Here there are 11 films with (010) faces that contain nitrogen, and the goal is the one whose ionisation energy comes to 5.333 eV, within 0.080 eV. Each candidate is calculated separately with PBE, using CP2K 2026.2. Before any of this, the structures had been relaxed with a different method, PBEsol.

Earlier calculations provide the band gap for all of the candidates, collected in this table:

| candidate | crystal structure | film | band gap (eV) |
|---|---|---|---|
| Ge2SiN4(010) | P2_1/m | 6.1 Å | 1.4 |
| YSc3InN5(010) | Imm2 | 4.6 Å | 1.1 |
| Al3Ga2P4N(010) | Cm | 5.6 Å | 0.7 |
| Sc5Al5In10Sb4N16(010) | – | 8 Å, Sb at the surface | 0.9 |
| Sc3InN4(010) | C2/m | 8.0 Å | 0.5 |
| Al5InN6(010) | C2/m | 13.3 Å | 0.4 |
| AlGa2N3(010) | Imm2 | 4.7 Å | 1.3 |
| Y2Sc3N5(010) | Immm | 7.0 Å | 0.2 |
| Sc5Al5In10As4N16(010) | – | 8 Å, As at the surface | 1.1 |
| Sc3In2N5(010) | Immm | 6.9 Å | 0.9 |
| Ga2AsN(010) | Cm | 16.0 Å | 1.0 |

For films with (010) faces that contain nitrogen, earlier results show that the band gap and the ionisation energy mostly rise together, with a larger band gap going along with a higher ionisation energy, and that guides the search.

The first calculation is for YSc3InN5(010), and the result is 3.680 eV.

We're below the target, so we pick Ge2SiN4(010), whose band gap of 1.4 eV is larger. That gives 6.174 eV.

Drawing a straight line through the last two points, the target should sit near a band gap of 1.3 eV. The closest remaining candidate is AlGa2N3(010), at 1.3 eV, which gives 5.314 eV.

That matches the target of 5.333 eV, so this is the crystal the search was after.